# Adjusting pressure to obtain a given volume per atom for CsLiPb2Cl6 (P4/mmm)

I want to find the pressure at which CsLiPb2Cl6 (P4/mmm) has a volume per atom of 37.11 Å³, within 0.30 Å³. For this, I run PBE calculations in VASP. My calculations are restricted to the settings 0, 1.5, 3, 4.5 and 6 GPa, so I cannot evaluate any value in between.

My first calculation is at 6 GPa, with a result of 29.98 Å³. The last run left the value too low. Given that pressure lowers the volume per atom, the next setting should be 4.5 GPa. With it I get 31.27 Å³. I continue further in the same direction, to 1.5 GPa. The result is 34.65 Å³. I estimate the target at about -0.7 GPa with a straight line through the previous two runs. Running at 0 GPa, the nearest setting, I obtain 36.94 Å³. With this the target is met, and I close the search after four runs.